The task: find the biaxial strain in the (0001) plane at which MgSiO3 (R-3) has a band gap of 5.95 eV, within 0.03 eV. We calculate with PBE in FLEUR MaX-R8.1. Here the calculation accepts only a few settings, namely -3, -2, -1 and 0 %.

Our first setting is 0 %. It gives 5.71 eV.

Our first choice is the setting at one end of the range, and the result is too low. Only one side is left to search. We continue with -1 %, which gives 5.93 eV. We are now within the tolerance, so no further run is needed. The search takes two runs in total.